Search for the shear strain between [0001] and [1-100] that gives SiC (P3m1) the wanted mean nearest-neighbour distance

Calculations with PBEsol (VASP) were used to establish which shear strain between [0001] and [1-100] brings the mean nearest-neighbour distance of SiC (P3m1) to 1.8768 Å, with a tolerance of 0.0005 Å. At 0, +1.12, +2.25 and +3.38 %, and at no other setting, runs could be performed.

The first run, at +1.12 %, gives 1.8828 Å.

With the result too high and no direction yet known, a second calculation at +3.38 % gives 1.8766 Å.

That is close enough to 1.8768 Å, and the search concludes after two runs.